## Tuning the volume per atom of TaPt2SnTe8 (P2/m) by biaxial strain in the (001) plane

This search looks for the biaxial strain in the (001) plane at which TaPt2SnTe8 (P2/m) has a volume per atom of 28.257 Å³, within 0.030 Å³. Each run uses rev-vdW-DF2 in VASP. Runs are available only at -0.75, 0, +0.75 and +1.5 %.

Starting at +0.75 %, the calculation gives 28.021 Å³. So far the result is too low. Because stretching a crystal usually gives it more volume, the search moved to +1.5 %. That run gave 28.236 Å³. No further runs are needed. The tolerance is met.